Which of 10 crystals of space group P3m1 that contain nitrogen has a minimum direct gap of 0.512 eV, within 0.080 eV? We calculate the minimum direct gap for one candidate at a time, with RPBE in GPAW. The crystal structures were relaxed beforehand with a different method, PBEsol.

The table below gives the mean atomic mass of each candidate, which is known in advance.

```
candidate,mean atomic mass (u)
Al2InN3,35.13
ScGaN2,35.67
AlGa2N3,34.74
Sc2InN3,41.13
AlGaInN3,42.26
AlIn2N3,49.77
GaAlN2,31.18
InAlN2,42.45
B2PN,16.65
Ga2InN3,49.38
```

Among crystals of space group P3m1 that contain nitrogen, a higher mean atomic mass mostly goes with a smaller minimum direct gap, according to earlier results. The search uses this to pick the next candidate. The first candidate is B2PN. Its minimum direct gap comes out at 0.910 eV. That is too high. So the next crystal should have a higher mean atomic mass. We pick GaAlN2, with 31.18 u. It gives 3.007 eV. This goes the wrong way. GaAlN2 did not follow the trend, which shows that the mean atomic mass alone does not decide. We continue. To bring the value down, we need a higher mean atomic mass. AlIn2N3 has 49.77 u and gives 0.381 eV. A linear estimate puts the ideal mean atomic mass at about 48.84 u. Among those left, Ga2InN3 is nearest with 49.38 u. It gives 0.533 eV. That matches the target of 0.512 eV. The search ends here, after four runs.